Calculations in VASP 6.6.1 with r2SCAN+D3(BJ) are used here. They should find the biaxial strain in the (001) plane at which Si3N4 (Fd-3m) reaches a density of 4.11 g/cm³, within 0.01 g/cm³. Only a limited set of settings is available. It consists of -1.5, -0.75, 0, +0.75 and +1.5 %.

At 0 %, the first run gives 4.07 g/cm³. Here the result is too low. It is known that stretching a crystal usually lowers its density. Following this, we try -1.5 %. It yields 4.15 g/cm³.

By a straight line through the last two points, the target lies at about -0.75 %. The run at -0.75 %, the nearest setting, gives 4.11 g/cm³. The result matches 4.11 g/cm³ within the tolerance. We stop here.